### Matching a desired maximum zone-centre phonon frequency without LO shift among crystals of space group Pmm2

This search aims to find which of 12 crystals of space group Pmm2 reaches a maximum zone-centre phonon frequency without LO shift of 762.59 cm⁻¹, to within 20.00 cm⁻¹. The calculations use PBE in the unnamed code, one crystal after another. The table below gathers the volume per atom of each candidate, taken from earlier calculations.

```json
[
  {"candidate": "Sr2HfTiO6", "volume per atom (Å³)": 13.45},
  {"candidate": "SrZr2PbO6", "volume per atom (Å³)": 14.82},
  {"candidate": "SiGe2C", "volume per atom (Å³)": 16.34},
  {"candidate": "GaIn5N6", "volume per atom (Å³)": 15.30},
  {"candidate": "In5BN6", "volume per atom (Å³)": 14.16},
  {"candidate": "SrHgPBr", "volume per atom (Å³)": 31.92},
  {"candidate": "Ca2TiSnO6", "volume per atom (Å³)": 13.08},
  {"candidate": "TaNb3Sb4", "volume per atom (Å³)": 21.45},
  {"candidate": "Ga4SbAs2P", "volume per atom (Å³)": 24.43},
  {"candidate": "In2CuAg4Au", "volume per atom (Å³)": 18.28},
  {"candidate": "LiZrNbAg", "volume per atom (Å³)": 18.30},
  {"candidate": "Hf3TiS8", "volume per atom (Å³)": 26.52}
]
```

Among crystals of space group Pmm2, the volume per atom and the maximum zone-centre phonon frequency without LO shift tend to move in opposite directions in earlier results, so a larger volume per atom points to a lower maximum zone-centre phonon frequency without LO shift. This helps decide where to look.

1. To start with, Hf3TiS8 is calculated and gives 382.10 cm⁻¹.
2. That is too low, so the next candidate should have a smaller volume per atom: In2CuAg4Au, with 18.28 Å³. It gives 158.28 cm⁻¹.
3. The result for In2CuAg4Au moved away from the target, against the rule of thumb, so the volume per atom is evidently not all that counts. The search goes on. Being too low, the result points towards a smaller volume per atom, so Sr2HfTiO6 is tried next. Its volume per atom is 13.45 Å³, and it yields 746.38 cm⁻¹.

This result is close enough to the target of 762.59 cm⁻¹, which makes this crystal the one sought.